To find which of 10 crystals that contain aluminium reaches a band gap of 1.37 eV within 0.05 eV, we ran LDA (VWN) calculations in FLEUR, one candidate at a time. All calculations started from structures that had been relaxed with PBE. The candidates and their already known mean atomic masses were as follows.

| candidate | structure | mean atomic mass (u) |
|---|---|---|
| Al2NiPt | Pmn2_1 | 76.93 |
| Al2CoRh | P4/mmm | 53.95 |
| NbAlFe2 | Heusler | 57.89 |
| AlInAg2 | Pmm2 | 89.39 |
| La2Al3Fe | R-3m | 69.10 |
| GaAlAs2 | P3m1 | 61.64 |
| Al3AsP2 | P3m1 | 36.30 |
| TiAl2 | Cmmm | 33.94 |
| YAlGaN3 | Imm2 | 37.94 |
| YSc3Al2N6 | C2 | 30.15 |

Earlier results for crystals that contain aluminium showed that those with a higher mean atomic mass mostly have a smaller band gap. This guided the choice of candidates.

A first calculation for AlInAg2 gave 0.00 eV. This was too low, so a crystal with a lower mean atomic mass came next: YAlGaN3, whose mean atomic mass is 37.94 u. It gave 1.35 eV. It was within the tolerance, so this crystal was the one sought and the search stopped.